# Dependence of the density of AlAs (zinc blende) on share of As replaced by P

Target: a density of 3.028 g/cm³ for AlAs (zinc blende), to within 0.070 g/cm³. Variable: share of As replaced by P. Calculations: PBEsol, GPAW 26.7.0. Calculations are available only at 0, 25, 50, 75 and 100 %.

An initial calculation at 25 % gives 3.381 g/cm³.

Above target, direction unknown. A second run at 50 % gives 3.058 g/cm³. This meets the target within the tolerance. No further runs were made.